At which strain along [0001] under uniaxial stress does the uniaxial stress of Al4C3 (R-3m) reach 6.3 GPa, within 0.7 GPa? We answer this with PBE calculations in ABINIT. No setting other than -2, -1, +1 and +2 % can be sampled.

The search begins at +1 %, with a result of 3.3 GPa. The value obtained so far is too low. It is known that more stretching needs more tensile stress, so the search moves to +2 % and obtains 6.4 GPa. This lies within the tolerance, and the search ends after two runs. Exactly 6.3 GPa would follow at approximately +1.97 %, by interpolation between runs.